This search varies the biaxial strain in the (001) plane for Na2S (antifluorite) until its density comes within 0.005 g/cm³ of 1.915 g/cm³. Each run uses PBEsol in Quantum ESPRESSO. Runs are possible only at -2, -1, 0, +1 and +2 %.

Starting at 0 %, the calculation returns 1.890 g/cm³. The value so far is too low. Since stretching a crystal usually lowers its density, the next run uses -1 %. It gives 1.917 g/cm³. With this result inside the tolerance, the search ends. It takes two runs in all. Interpolation between the runs gives about -0.93 % for exactly 1.915 g/cm³.